At which biaxial strain in its plane does the mean nearest-neighbour distance of HfTiAs2Br2 (single layer) reach 2.586 Å, within 0.001 Å? Calculations with PET-MAD-S 1.6+D3(BJ) in UPET answer this. Calculations are available only at the following settings: 0, +1, +2 and +4 %.

Starting at 0 %, the run gives 2.579 Å. The value so far is too low. Since stretching a crystal usually moves its atoms apart, the next run moves to +1 %, which gives 2.586 Å. The run at +1 % gives 2.586 Å, which meets the target. That ends the search after two runs.